Tuning the density of Si3SnO8 (R3m) by pressure

Using UPET with PET-OMat-S, runs at several values of the pressure are made until the density of Si3SnO8 (R3m) is within 0.009 g/cm³ of 2.341 g/cm³. Runs are available only at the following settings: 0, 2.5, 5 and 7.5 GPa.

A first run at 0 GPa yields 2.316 g/cm³. At this point the value is too low. We know that pressure raises the density. Following that, the next choice is 5 GPa, and the result is 2.409 g/cm³.

A straight line through the last two runs reaches the target at about 1.3 GPa. The nearest available setting is 2.5 GPa, which gives 2.363 g/cm³. No setting meets the tolerance. The target of 2.341 g/cm³ lies between the results for 0 GPa and 2.5 GPa, but neither is close enough. The closest is 2.5 GPa, with 2.363 g/cm³. A straight line between the two results reaches 2.341 g/cm³ at about 1.3 GPa.